Target mean nearest-neighbour distance: a search over crystals that contain iron

The aim is to find, among 8 crystals that contain iron, one with a mean nearest-neighbour distance of 2.20 Å (tolerance 0.02 Å). Each candidate is calculated in turn with r2SCAN in VASP.

Candidates and their mean atomic mass, known beforehand:

```
candidate  structure  mean atomic mass (u)
VAlFe2       Heusler                    47
FeNi2Pd          R3m                    70
RbFeCl3     P6_3/mmc                    50
CaFeBrO2        C2/m                    42
FeNiPt2       P4/mmm                   126
CrFeNiPt        Pmm2                    90
LaFeAsO       P4/nmm                    71
Fe3CoB4           Pm                    34
```

For crystals that contain iron, earlier results mostly pair a higher mean atomic mass with a larger mean nearest-neighbour distance, and this guides the search. The first candidate is LaFeAsO, with a mean nearest-neighbour distance of 2.34 Å. Since the value is too high, we pick RbFeCl3 with its lower mean atomic mass (50 u) and obtain 2.69 Å. Contrary to the rule of thumb, RbFeCl3 moved the result away from the target. The mean atomic mass alone does not decide, and the search continues. Since the value is too high, we pick Fe3CoB4 with its lower mean atomic mass (34 u) and obtain 1.95 Å. From a straight line through the last two points, the mean atomic mass should be near 39 u. We choose CaFeBrO2, with 42 u, and obtain 2.21 Å. This lies close enough to the target of 2.20 Å, which makes this crystal the answer.